## Finding the pressure that sets the mean nearest-neighbour distance of K2AlAuI6 (P4/mmm)

We look for the pressure at which K2AlAuI6 (P4/mmm) has a mean nearest-neighbour distance of 2.89 Å, within 0.01 Å. The runs use WC in SIESTA 5.4.2. The search is limited to 0, 2, 4 and 6 GPa. Runs at other settings are not possible.

A first calculation at 2 GPa returns 2.97 Å. Because pressure usually brings the atoms closer together, a result that is too high calls for a move toward 4 GPa. That run gives 2.93 Å. A straight line through the last two points gives about 6.0 GPa. The nearest available setting is 6 GPa. It yields 2.89 Å. That is close enough to 2.89 Å. The search stops after three runs.